The question is which of 11 crystals of three elements reaches a mean nearest-neighbour distance of 2.740 Å, within 0.040 Å. We answer it by calculating one candidate after the other with PBE in VASP 6.6.1. The following table gives the mean atomic mass of all candidates, known before the search begins.

| candidate | mean atomic mass (u) |
|---|---|
| CoPdSi2 (P4mm) | 55.38 |
| Na2MnO3 (C2/m) | 24.82 |
| CaHgSn2 (P4/mmm) | 119.52 |
| MnFePd6 (P4/mmm) | 93.66 |
| TiSiO4 (I4_1md) | 23.32 |
| CuBiS2 (Pnma) | 84.16 |
| VAlO4 (Cmmm) | 23.65 |
| RbNaF2 (R-3m) | 36.61 |
| GaIn5Sb6 (P3m1) | 114.53 |
| Na4SnO4 (P-1) | 30.52 |
| Li4ICl3 (R-3m) | 32.63 |

Earlier results for crystals of three elements show that those with a higher mean atomic mass mostly have a larger mean nearest-neighbour distance. We use this to guide the choice.

The search opens with Na4SnO4. Its mean nearest-neighbour distance is 2.154 Å. The result is below the target. We therefore try MnFePd6, with a higher mean atomic mass of 93.66 u, and obtain 2.743 Å. The search is finished, since this crystal comes close enough to 2.740 Å. It took two runs.